The pressure required for a target lattice parameter c in MoN (P6_3/mmc)

We sought the pressure at which the lattice parameter c of MoN (P6_3/mmc) reaches 11.3190 Å within 0.0050 Å, using PBE calculations in VASP. Calculations are available only at the following settings: 0, 4, 8 and 12 GPa.

The first run, at 4 GPa, gives 11.3800 Å.
It is known that pressure usually shortens the lattice parameters. As the value so far was too high, the search moved to 12 GPa, where the result was 11.3166 Å.
This lies within the tolerance of the target value, and the search therefore stops here.